### Identifying a crystal with a prescribed electron affinity among films with (111) faces

Calculations with PBEsol in GPAW are used to find, among 10 films with (111) faces, a crystal with an electron affinity of 1.281 eV, within 0.200 eV. The candidates are treated one at a time. The calculations were performed on crystal structures that had first been relaxed with PBE. The band gap of each candidate is known from earlier calculations and is listed in the following table.

| candidate | crystal structure | film | band gap (eV) |
|---|---|---|---|
| CaF2(111) | – | 13 Å, F at the surface | 6.64 |
| Cu2O(111) | Pn-3m | 5.0 Å | 0.73 |
| Rb2TiCl6(111) | Fm-3m | 17.7 Å | 2.18 |
| TeS3(111) | Im-3m | 9.6 Å | 0.16 |
| Ca2BrF3(111) | – | 13 Å, Br at the surface | 4.16 |
| CdF2(111) | fluorite | 15.9 Å | 2.83 |
| Rb2SnBr6(111) | Fm-3m | 6.4 Å | 1.67 |
| Si(111) | diamond | 12.6 Å, H-capped | 0.97 |
| BaF2(111) | fluorite | 10.8 Å | 6.12 |
| Cs2PbCl6(111) | Fm-3m | 18.8 Å | 1.47 |

In selecting candidates, use is made of the observation, based on earlier results for films with (111) faces, that a larger band gap is mostly associated with a smaller electron affinity.

For Rb2TiCl6(111), the first crystal considered, the electron affinity comes out as 4.516 eV. Since the result exceeds the target, the next candidate is chosen with a larger band gap. This is CaF2(111), with a band gap of 6.64 eV, and its calculation yields 1.433 eV. As this value is within the tolerance of the target, the search is concluded, and this crystal is the one sought.